# Selecting, from crystals that contain gallium, a crystal of given band gap

This section searches 10 crystals that contain gallium for one whose band gap equals 0.718 eV, allowing a deviation of 0.100 eV. Each candidate is calculated separately in the unnamed plane-wave code with PBEsol.

The following table lists the mean nearest-neighbour distance of the candidates, taken from earlier calculations.

| candidate | structure | mean nearest-neighbour distance (Å) |
|---|---|---|
| Ga2SbAs | R3m | 2.503 |
| GaIn5SbAs5 | P3m1 | 2.610 |
| AlGa2InAs4 | Cm | 2.472 |
| AlGaBN3 | Pm | 1.719 |
| Gd2GaAu2As | P-6m2 | 2.737 |
| MnGaPt2 | Heusler | 2.656 |
| Ga5Sb2P3 | R3m | 2.424 |
| AlGaIn2N4 | P2_1 | 1.963 |
| Al3Ga2InSb4P2 | C2 | 2.538 |
| ScGa2B3N6 | Cm | 1.664 |

Earlier results for crystals that contain gallium show that those with a larger mean nearest-neighbour distance mostly have a smaller band gap. This tendency guides the choice of candidates here.

The first candidate is GaIn5SbAs5, with a band gap of 0.000 eV. This value is too low, so a crystal with a smaller mean nearest-neighbour distance is considered next: Ga5Sb2P3, whose mean nearest-neighbour distance is 2.424 Å. It gives 0.000 eV. Since the result falls short of the target, the next candidate is chosen with a smaller mean nearest-neighbour distance. This is AlGaIn2N4, with a mean nearest-neighbour distance of 1.963 Å, and its calculation yields 0.780 eV. For AlGaIn2N4, the result of 0.780 eV meets the target of 0.718 eV, so the search concludes after three runs.